Calculations with PBEsol in VASP are used to identify, among 13 crystals of 5 elements, a crystal with a band gap of 0.41 eV, within 0.07 eV. Candidates are taken one at a time. For each candidate, the formation energy has been determined in earlier calculations:

```
candidate,structure,formation energy (eV/atom)
HfSi2GeSn2N8,Cm,-0.49
NaLiVBiO6,R3,-1.76
Y2ScAlInN5,Imm2,-1.26
Zn2Be2Te2SeS,P3m1,-0.45
Li4TaV2BiO12,R3,-2.17
Si4GeSnPbC5,Cm,0.50
TiTaAl3Co6Ni,Pmm2,-0.34
K2Zr2Au2PN3,Fmm2,-0.57
SrLi2TaNbO7,I4mm,-2.84
SrFePbBiO6,F-43m,-1.52
HfSi2Ge2Sn3O16,Pmm2,-2.17
MgZnGaAgS4,I-4,-0.82
In6Ni2CuAg3Au3,R3,-0.07
```

In selecting candidates, use was made of the observation that crystals of 5 elements with a higher formation energy mostly have a smaller band gap, according to earlier results. The search begins with Li4TaV2BiO12, which gives 1.32 eV. The result lies above the target, so K2Zr2Au2PN3, whose formation energy is higher at −0.57 eV/atom, is calculated next. It yields 0.42 eV. This crystal is therefore the one sought.